Copper-doped crystals: looking for a suitable substitution energy

To find a crystal with a substitution energy of 1.991 eV (within 0.100 eV) among 14 copper-doped crystals, I ran PBE calculations in VASP, one candidate after another.

The table below gives the distance to the site's neighbours for each candidate, taken from earlier calculations.

```
candidate   crystal structure                                                             defect  mean distance to neighbours (Å)
Li3FeN2                  Ibam                                         Cu-doped, cell of 24 atoms                             2.28
ZnCdO2                   P3m1                                         Cu-doped, cell of 32 atoms                             2.05
MgZn3O4                  Amm2                                         Cu-doped, cell of 32 atoms                             2.02
Mg2TiGeO6                  R3                                         Cu-doped, cell of 40 atoms                             2.14
SnPb2S3                P2_1/m                                         Cu-doped, cell of 24 atoms                             2.79
Au2P3                    C2/m                                         Cu-doped, cell of 30 atoms                             2.28
Zn2Al3GaO8               R-3m                                         Cu-doped, cell of 28 atoms                             1.99
Zn2SiSnO6                  R3                                         Cu-doped, cell of 40 atoms                             2.16
ZnAl3              Cu3Au type                                         Cu-doped, cell of 32 atoms                             2.79
PdPb2                  I4/mcm                                         Cu-doped, cell of 24 atoms                             2.99
ZnSiN2                    R3m                                         Cu-doped, cell of 28 atoms                             2.00
NaAlSi                   Cmme  Cu-doped, −1% biaxial strain in the (110) plane, cell of 24 atoms                             2.47
Pd2Ir               CdI2 type                                         Cu-doped, cell of 27 atoms                             2.75
CoP3                     Im-3                                         Cu-doped, cell of 32 atoms                             2.34
```

For copper-doped crystals, previous results suggest that where the distance to the site's neighbours is larger, the substitution energy is mostly lower. I let that guide the search.

I started with Cu-doped MgZn3O4, which came out at 2.498 eV.

Since the result is above the target, I picked Cu-doped Mg2TiGeO6, whose distance to the site's neighbours is larger, at 2.14 Å. It came out at 5.208 eV.

With Cu-doped Mg2TiGeO6 the search went backwards, despite the rule of thumb, so the distance to the site's neighbours evidently isn't everything. With the result too high, I turned to Cu-doped PdPb2, which has a larger distance to the site's neighbours (2.99 Å), and obtained 0.800 eV.

Fitting a straight line to the last two results gives a distance to the site's neighbours of 2.76 Å or so for the target. Among the rest, Cu-doped Pd2Ir is closest at 2.75 Å, and its value came to -0.152 eV.

So Cu-doped Pd2Ir broke the rule of thumb by moving away from the target, and the distance to the site's neighbours isn't all that matters. The search carries on from here. Being below the target, this pointed towards a smaller distance to the site's neighbours, so I took Cu-doped Li3FeN2 next, with a distance to the site's neighbours of 2.28 Å, and got 1.947 eV.

So this is the crystal in question, and the search ended after five runs.